Task: find the biaxial strain in the (010) plane that brings the density of BaSn2PbS4 (C2/m) to 5.52 g/cm³ (tolerance 0.01 g/cm³). Method: PBEsol, program: ABINIT. Admissible settings: 0, +0.5, +1 and +1.5 %. No intermediate values can be computed.

The first run, at 0 %, gives 5.56 g/cm³.

The current result is too high. It is known that stretching a crystal usually lowers its density. The search therefore moves to +0.5 %, which yields 5.52 g/cm³.

With 5.52 g/cm³ at +0.5 %, the condition is fulfilled after two runs.